**Screening crystals of three elements by minimum direct gap**

The question: which of 15 crystals of three elements has a minimum direct gap of 2.68 eV, within 0.20 eV? We calculate the minimum direct gap with r2SCAN in GPAW 26.7.0, one candidate at a time. The structures used here had already been relaxed with PBE.

The table below gives the mean atomic mass of each candidate, which is known beforehand.

```
candidate         structure  mean atomic mass (u)
CaTiO3                 P4mm                 27.19
HfSiO4                F-43m                 45.10
Ru2SiGe                P2_1                 75.71
ScGaN2                   Cm                 35.67
PbTiO3     cubic perovskite                 60.61
Ga2AsP                 P3m1                 61.34
Ga3InN4               P-43m                 47.50
Mg4Te3Se              P-43m                 69.87
Sr2BiH               P4/mmm                 96.31
Cd2SeS                 R-3m                 83.96
GaBP2                   R3m                 35.62
ScGaO3                  R32                 32.54
Cu5AgI6                  Pm                 98.92
ZrHfO4                 Cmmm                 55.62
TlPbI3     cubic perovskite                158.46
```

We can use a trend from earlier results. For crystals of three elements, the minimum direct gap is mostly smaller where the mean atomic mass is higher.

The first candidate, Ru2SiGe, comes out at 0.34 eV.

The value is too low. Going to a lower mean atomic mass, the next candidate is CaTiO3 at 27.19 u, giving 3.40 eV.

Drawing a straight line through the two latest results, we expect the target near a mean atomic mass of 38.61 u. We take ScGaN2 (35.67 u) and get 2.63 eV.

This is the crystal we were looking for, found after three runs.